### On the strain along [0001] under uniaxial stress needed for a given volume per atom in Ru4Ge3C (R3)

Calculations with PBE in VASP are used to find at which strain along [0001] under uniaxial stress the volume per atom of Ru4Ge3C (R3) comes to 14.01 Å³, within 0.01 Å³. Runs could be performed at 0, +0.5, +1 and +1.5 % and at no other settings.

To begin with, a run at 0 % gives 13.93 Å³.

Here the value was too low, and stretching a crystal usually gives it more volume. The next setting chosen on that basis was +1 %, giving 14.01 Å³.

That result is within the tolerance, and no further runs were needed.